In this section I try to find which of 8 crystals of space group R-3 has a density of 5.94 g/cm³ to within 0.08 g/cm³, calculating the density of one candidate after another with WC in Quantum ESPRESSO 7.5. Each candidate is listed below together with its mean atomic mass, which was known in advance.

| candidate | mean atomic mass (u) |
|---|---|
| La2ScAlO6 | 45 |
| AlInO3 | 38 |
| Li2MoGeO6 | 28 |
| La2AlInO6 | 52 |
| ScInO3 | 42 |
| Si | 28 |
| TaNbAg2O6 | 59 |
| Na2TaNbO6 | 42 |

Since earlier results for crystals of space group R-3 show that a higher mean atomic mass generally comes with a higher density, this was used as a guide in the search.

Starting with Li2MoGeO6, the density comes out as 4.84 g/cm³. The result is too low, which points to a higher mean atomic mass. The next candidate is therefore AlInO3, with a mean atomic mass of 38 u, and it gives 5.97 g/cm³. Since this result lies within the tolerance, this crystal is the one being looked for, and the search was complete after two runs.